Among 11 crystals that contain potassium, a crystal with a band gap of 4.092 eV, within 0.100 eV, is sought. The candidates are calculated individually with HSE06+D3(BJ) in VASP. The geometries were not optimised in these runs but taken from relaxations performed with PBE. The mean atomic mass of each candidate is already known and is listed below.

| candidate | structure | mean atomic mass (u) |
|---|---|---|
| RbK3Te4Se | R3m | 88.0 |
| K2AgAs | Cmcm | 65.2 |
| RbK3SeO4 | R3m | 38.4 |
| K2Si2Pb2O7 | P-3 | 50.8 |
| KInTe2 | I4/mcm | 102.3 |
| K2BrCl | P4/mmm | 48.4 |
| RbKH2 | R-3m | 31.6 |
| K4Ag2AsP | Amm2 | 59.8 |
| RbK3SeS4 | R3m | 45.6 |
| Rb2K2Se3S3 | Cm | 58.2 |
| K2AgP | Cmcm | 54.3 |

Earlier results for crystals that contain potassium show that those with a higher mean atomic mass mostly have a smaller band gap. This relation guides the choice of the next candidate. Calculation begins with RbK3SeS4, which gives 1.782 eV. The result is too low, so a crystal with a lower mean atomic mass is taken next: RbKH2, with a mean atomic mass of 31.6 u. It gives 4.158 eV. This is the crystal that was sought, and the search ends here.